Calculations with PET-OMat-S in UPET 0.3.1 were made, one candidate at a time, to find which of 16 crystals of space group I4/mmm reached a maximum zone-centre phonon frequency without LO shift of 689.64 cm⁻¹, within 20.00 cm⁻¹.

The mean atomic mass of each candidate was already known and is listed in the following table.

| candidate | mean atomic mass (u) |
|---|---|
| HgPb2Te2Se | 158.2 |
| MnPt4 | 167.1 |
| MnNi4 | 57.9 |
| MnPd4 | 96.1 |
| Mn4Pt5 | 132.8 |
| Al2Fe | 36.6 |
| ScAl8Co4 | 38.2 |
| CaFe2P2 | 42.7 |
| YAl8Ni4 | 41.5 |
| Al4In | 44.5 |
| Li2YB2C | 22.7 |
| TaAl3 | 65.5 |
| CoCu3 | 62.4 |
| NiAgSn | 95.1 |
| Ta2Nb3CN4 | 70.9 |
| Co4NiSi10 | 38.4 |

Earlier results for crystals of space group I4/mmm showed that those with a higher mean atomic mass mostly had a lower maximum zone-centre phonon frequency without LO shift, and this guided the choice of candidates.

The search began with HgPb2Te2Se, which gave 162.43 cm⁻¹.

The result was too low. A candidate with a lower mean atomic mass was therefore chosen, Ta2Nb3CN4 at 70.9 u, and it gave 679.83 cm⁻¹.

This crystal therefore matched the target of 689.64 cm⁻¹, and the search was complete after two runs.